For Ca3SbN (Pm-3m), we search for the strain along [001] under uniaxial stress at which the phonon-limited hole mobility at 300 K equals 285 cm²/(V s) within 2 cm²/(V s). All runs use PBEsol in Quantum ESPRESSO. Mobilities combine HSE06 bands (VASP) with GGA electron–phonon couplings (Quantum ESPRESSO). Only -1.6, -0.8, 0, +0.8 and +1.6 % are available as settings for the runs.

The search begins at +1.6 %, which gives 262 cm²/(V s). Since the first run sits at the end of the range and falls short, the next step goes the only way left. We try 0 % and obtain 271 cm²/(V s). The linear estimate from the last two runs points to about -2.49 %. We run at -1.6 %, the closest available setting, and obtain 300 cm²/(V s). The last two runs, joined by a straight line, reach the target near -0.77 %. The run at -0.8 %, the nearest setting, returns 284 cm²/(V s). We accept this result, since it falls within the tolerance around the target 285 cm²/(V s). The search ends after four runs.